# Tuning the electron affinity of Si (diamond) by thickness of a hydrogen-capped film with (001) faces

This search concerned the thickness of a hydrogen-capped film with (001) faces needed for Si (diamond) to reach an electron affinity of 3.68 eV, within 0.02 eV. The electron affinity was calculated with HSE06@PBE, using GPAW 26.7.0. These calculations were based on structures that had earlier been relaxed with PBEsol. Only the settings 5.4, 10.9, 16.3 and 21.7 Å were available for the runs.

A first run was made at 5.4 Å and gave 3.08 eV. Since the first run was at the limit of the range and gave too low a value, every remaining candidate lay on one side of it. The following run used 10.9 Å and returned 3.54 eV. The change had been in the right direction but too small, so 21.7 Å was tried next and gave 3.72 eV. The results at 10.9 Å and 21.7 Å bracketed the target, and a run at 16.3 Å, between them, gave 3.68 eV. The result lay within the tolerance of the target, so the search for 3.68 eV was complete after four runs.